At which share of I replaced by Br does CrI3 (single layer) reach a maximum atomic spin moment of 2.89 μB, within 0.01 μB? We answer that by running r2SCAN calculations in the unnamed plane-wave code. The atomic positions and cells were relaxed with PBEsol first. The runs are limited to 0, 16.7, 66.7, 83.3 and 100 %, with nothing in between.

We start at 83.3 % and get 2.83 μB.

We're under the target. To see which way things go, we try 16.7 %, and that gives 2.89 μB.

That lands inside the tolerance around the target of 2.89 μB, so we stop.